Search among crystals that contain phosphorus for a given Debye temperature

The task is to find which of 11 crystals that contain phosphorus has a Debye temperature of 248.27 K, within 10.00 K. Single-candidate runs with PET-MAD-S 1.6 in UPET are used.

The candidates and their mean nearest-neighbour distance, taken from earlier calculations:

| candidate | structure | mean nearest-neighbour distance (Å) |
|---|---|---|
| GaP | R-3m | 2.29 |
| AlIn2Sb2P | I-4m2 | 2.63 |
| KSnP | P6_3mc | 2.83 |
| Al5SbP4 | Imm2 | 2.40 |
| Al2Ga2P3N | Pm | 2.15 |
| Ga4SbAs2P | Pm | 2.44 |
| Ga5P4N | Imm2 | 2.20 |
| AlP | NiAs type | 2.52 |
| RuP2 | Pnnm | 2.27 |
| Al3B3Sb5P | P3m1 | 2.32 |
| WP | I4_1md | 2.45 |

For crystals that contain phosphorus, earlier results indicate that the Debye temperature is mostly lower when the mean nearest-neighbour distance is larger. This is used to select candidates.

AlP is taken first. Result: 499.78 K. Too high. Moving to a larger mean nearest-neighbour distance, KSnP (2.83 Å) is calculated next and gives 253.00 K. This is within the tolerance of the target, so this crystal is the one sought.